## Selecting from sheets that contain germanium by electron affinity

We look for a crystal among 12 sheets that contain germanium with an electron affinity of 3.2 eV, to within 0.1 eV. Each candidate is calculated separately, using rev-vdW-DF2 in Quantum ESPRESSO 7.5. Earlier calculations give the band gap of each candidate, listed in the table below.

| candidate | form | band gap (eV) |
|---|---|---|
| GePbPBr | single layer | 0.77 |
| La2GeI2 | 3 layers | 0.37 |
| Ge2IN | 2 layers | 0.84 |
| Ge3SnSe4 | 2 layers | 0.93 |
| ZnGeCl6 | single layer | 2.41 |
| GeO | 5 layers | 1.22 |
| GeC | turned 180°, C over C | 1.66 |
| GePbO2 | single layer | 2.40 |
| GeSn3O4 | single layer | 2.74 |
| GeSnSb4Te8 | single layer | 0.56 |
| TlGeF3 | 2 layers | 3.49 |
| La2GeBr2 | 2 layers | 0.39 |

Among sheets that contain germanium, a larger band gap has mostly gone with a smaller electron affinity in earlier results, and the search uses this to choose the next candidate.

The first candidate is GePbO2, and its electron affinity comes out as 2.5 eV.

That is too low, so the next candidate has a smaller band gap: GeC, with 1.66 eV. It gives 3.2 eV.

This is the crystal the search was looking for.